**Screening crystals that contain antimony by shear modulus**

Our goal is a shear modulus of 37.1 GPa, within 1.0 GPa, among 12 crystals that contain antimony. We run PET-OMat-S in UPET on one candidate at a time. Here are the mean nearest-neighbour distances of the candidates, all from earlier calculations.

<table>
<tr><th>candidate</th><th>mean nearest-neighbour distance (Å)</th></tr>
<tr><td>In8Sb3As4N (P3m1)</td><td>2.64</td></tr>
<tr><td>Ti4CoIr3Sb4 (P-43m)</td><td>2.61</td></tr>
<tr><td>Al2Ga2SbAsP2 (P-4)</td><td>2.44</td></tr>
<tr><td>Mn2CoPdSb2 (R3m)</td><td>2.54</td></tr>
<tr><td>AlGa2SbP2 (I-4m2)</td><td>2.45</td></tr>
<tr><td>KIn2SbC (P4mm)</td><td>2.62</td></tr>
<tr><td>AlGa7Sb8 (P-4m2)</td><td>2.69</td></tr>
<tr><td>Cs4Sb3As3 (Cm)</td><td>3.07</td></tr>
<tr><td>BaHfBiSb (R3m)</td><td>3.11</td></tr>
<tr><td>Al2Ga3Sb3N2 (Cm)</td><td>2.19</td></tr>
<tr><td>Al2Ga2Sb3As (Pm)</td><td>2.58</td></tr>
<tr><td>Ga3InSb2As2 (P3m1)</td><td>2.60</td></tr>
</table>

We can use a trend from earlier results here. For crystals that contain antimony, those with a larger mean nearest-neighbour distance mostly have a lower shear modulus.

The search begins with AlGa7Sb8. Its shear modulus is 29.6 GPa. We are below the target. The next crystal, Al2Ga2Sb3As, has a smaller mean nearest-neighbour distance (2.58 Å) and gives 30.5 GPa. Too low. We pick AlGa2SbP2, whose mean nearest-neighbour distance is smaller at 2.45 Å, and obtain 37.4 GPa. With this result, the crystal we were after has been found.